## Setting the minimum direct gap of GaAs (zinc blende) through control of thickness of a film with (110) faces

For GaAs (zinc blende), the thickness of a film with (110) faces is sought at which the minimum direct gap comes to 1.34 eV, with a tolerance of 0.06 eV. Each run uses HSE06@PBE as implemented in GPAW. The crystal structures had been relaxed beforehand with PBE. The available runs are restricted to the settings 4.1, 8.2, 12.2 and 16.3 Å.

Starting at 8.2 Å, the calculation returns 1.78 eV. The result lies above the target. To establish the direction, a second calculation is carried out at 12.2 Å, which yields 1.50 eV. The last step moved in the right direction but not far enough. The next run, at 16.3 Å, goes further and gives 1.35 eV. At 16.3 Å the result is 1.35 eV, which meets the target of 1.34 eV. The search took three runs.